Crystals that contain bromine with a specified minimum direct gap

Among 8 crystals that contain bromine, a crystal is sought whose minimum direct gap is 4.08 eV ± 0.10 eV. Candidates are calculated one by one with revTPSS in VASP 6.6.1. Before the calculations reported here, each structure was relaxed using r2SCAN.

The mean atomic mass of each candidate, known beforehand, is given in the table.

| candidate | structure | mean atomic mass (u) |
|---|---|---|
| InBr3 | R-3c | 88.63 |
| Ca2Br3Cl | Pm | 59.22 |
| Cs6Br4O | R-3c | 103.01 |
| Cs2SnPbBr6 | Fm-3m | 107.12 |
| Cs2InAgBr6 | Fm-3m | 96.79 |
| K2HBrO | P2_1/m | 35.02 |
| CsCdBr3 | P6_3/mmc | 97.01 |
| Rb6Br4O | R-3c | 77.13 |

The choice is guided by earlier results for crystals that contain bromine, in which a higher mean atomic mass was mostly accompanied by a smaller minimum direct gap.

The first candidate is Rb6Br4O, with a minimum direct gap of 1.96 eV.

The value is below the target, which calls for a lower mean atomic mass. K2HBrO, at 35.02 u, gives 4.04 eV.

This is the crystal sought. The search is complete after two runs.